**Identification of a crystal with a prescribed maximum zone-centre phonon frequency without LO shift among crystals of four elements**

Which of 11 crystals of four elements has a maximum zone-centre phonon frequency without LO shift of 160.9 cm⁻¹, to within 20.0 cm⁻¹, is determined by calculating one candidate after another with PET-OMat-S in UPET. Earlier calculations provide the mean nearest-neighbour distance of every candidate, as summarised in the table below.

| candidate | structure | mean nearest-neighbour distance (Å) |
|---|---|---|
| TaMoCN | Pmm2 | 2.21 |
| TiSiSnC | Pmm2 | 2.15 |
| CoPtSiGe | P2_1 | 2.41 |
| Nb3Mo3CN5 | P4mm | 2.18 |
| Ac4CuHgGe2 | R-3m | 3.31 |
| HfTi2V2N5 | R-3m | 2.12 |
| TaAl5Si2C4 | P-3m1 | 2.18 |
| NaCrP2S7 | C2 | 2.17 |
| In5Cu3Sn3Sb | Amm2 | 2.77 |
| Mn4GaCo2Si | P-4m2 | 2.45 |
| Al2InSb2As | I-4m2 | 2.64 |

The choice of the next candidate was guided by earlier results for crystals of four elements, according to which the maximum zone-centre phonon frequency without LO shift mostly falls as the mean nearest-neighbour distance rises.

For Nb3Mo3CN5, the first candidate, the maximum zone-centre phonon frequency without LO shift is calculated to be 630.9 cm⁻¹.

With the result above the target, In5Cu3Sn3Sb is selected next for its larger mean nearest-neighbour distance of 2.77 Å. This yields 162.7 cm⁻¹.

As this value lies within the tolerance of the target, the search among the crystals was concluded with this candidate.